**In search of the right biaxial strain in the (10-10) plane: the volume per atom of InN (wurtzite)**

My question here is simple: what biaxial strain in the (10-10) plane brings the volume per atom of InN (wurtzite) to 15.29 Å³, give or take 0.02 Å³? To find out, I ran PET-MAD-S 1.6+D3(BJ) calculations in UPET. Only the following settings could be computed: -2.25, -1.5, -0.75 and 0 %.

I started at 0 % and got 15.40 Å³. So far the value was too high. It is well established that stretching a crystal usually gives it more volume, so the next setting to try was -1.5 %, and it gave 15.16 Å³. The linear estimate from the last two runs is about -0.69 %. The nearest setting I can use is -0.75 %, which gives 15.29 Å³. That is close enough to the target of 15.29 Å³, so the search ends after three runs.